Finding the biaxial strain in the (001) plane that gives PbTiO3 (P4mm) a target mean nearest-neighbour distance

Using PBEsol in Quantum ESPRESSO, the biaxial strain in the (001) plane was adjusted from run to run to bring the mean nearest-neighbour distance of PbTiO3 (P4mm) to 1.9740 Å, within 0.0009 Å. The available settings are limited to -3, -2, -1 and 0 %.

Starting at -1 %, the value obtained is 1.9819 Å. The value so far is too high. Since stretching a crystal usually moves its atoms apart, the next run used -3 %, which gave 1.9712 Å. With -3 % and -1 % on either side of the target, -2 % is chosen in between, yielding 1.9759 Å. Between the neighbouring settings -3 % and -2 % the result passes through 1.9740 Å, but no available setting lands within the tolerance. The best is -2 %, which gave 1.9759 Å. By linear interpolation the target would be reached at about -2.4 %.